Biaxial strain in the (001) plane as a control on the mean nearest-neighbour distance of YSc5N6 (Pmmm)

Using MACE-MPA-0 in MACE 0.3.16, we look for the biaxial strain in the (001) plane that brings the mean nearest-neighbour distance of YSc5N6 (Pmmm) to 2.243 Å, allowing a tolerance of 0.002 Å. It should be kept in mind that the calculations were restricted to -3, -2, -1 and 0 %.

We begin at 0 %, where the calculation yields 2.266 Å. The current value is too high, and the physics offers a clear guide here: stretching a crystal usually moves its atoms apart. Following this, the search turns to -2 %, where the value is 2.243 Å. The value falls within the tolerance, and the search stops here, having used two runs.